# Matching a set volume per atom for ZrSiS4 (I4_1/amd) by varying the pressure

This entry records a search for the pressure that brings the volume per atom of ZrSiS4 (I4_1/amd) to 20.341 Å³, with a tolerance of 0.040 Å³. Each run uses r2SCAN in VASP. Calculations are available only at 0, 1, 2 and 4 GPa.

The first run, at 0 GPa, gives 21.235 Å³. At this stage the result is too high. It is known that pressure lowers the volume per atom, so the search moved to 1 GPa, which gave 20.989 Å³. A linear estimate from the last two runs puts the target at roughly 3.6 GPa. The closest setting available is 4 GPa, and it gives 20.351 Å³. This lies within the tolerance, so the search ends here.